In this part I wanted to find out at which strain along [001] under uniaxial stress the transverse strain of MgZn2SnO4 (P-42m) reaches 0.6 %, within 0.1 %. To answer this I ran calculations with PBE in Quantum ESPRESSO 7.5. Only -1.6, -0.8, +0.8 and +1.6 % could be used as settings in my runs.

At −0.8 %, where I began, the value came out as 0.3 %.

The value so far was too low. Since a crystal that is stretched in one direction usually shrinks across it, I moved to −1.6 %, which gave 0.6 %.

The result is within the tolerance, which ended the search after two runs.